Finding the biaxial strain in the (001) plane that gives Mn2SnS4 (Cmmm) a chosen mean nearest-neighbour distance

We searched for the biaxial strain in the (001) plane that gave Mn2SnS4 (Cmmm) a mean nearest-neighbour distance of 2.5334 Å, within 0.0030 Å. The calculations used PBEsol in VASP 6.6.1. Runs were possible only at -2.4, -1.2, 0, +1.2 and +2.4 %.

We started at 0 %. The result was 2.5425 Å. The current value was too high. The next step followed from the fact that stretching a crystal usually moves its atoms apart. We chose −2.4 %. It gave 2.5052 Å. The runs at −2.4 % and 0 % bracketed the target. The next run was at −1.2 %, in between. It gave 2.5260 Å. Results for the neighbouring settings −1.2 % and 0 % bracketed the target of 2.5334 Å. Neither was close enough. The best was −1.2 %, with 2.5260 Å. A straight line between the two results hit the target at about −0.7 %. No setting was found.

The runs were as follows, in order.

```
strain (%),mean nearest-neighbour distance (Å)
0,2.5425
-2.4,2.5052
-1.2,2.5260
```